We want to find the biaxial strain in the (110) plane that brings the mean nearest-neighbour distance of LiCl (rock salt) to 2.5007 Å, with a tolerance of 0.0030 Å, using LDA calculations in SIESTA 5.4.2. We are restricted to the settings -2, -1, 0, +1 and +2 %, and no other runs can be performed.

We begin at 0 % and obtain 2.4939 Å. At this stage the value is too low. It is known that stretching a crystal usually moves its atoms apart, and so the setting +2 % should bring the value closer to the target. The run gives 2.5068 Å. If the last two results are joined by a straight line, the target falls at about +1.1 %. We calculate at +1 %, the available setting nearest to it, and get 2.5002 Å. The result is within the tolerance of the target, so we stop here, having made three runs.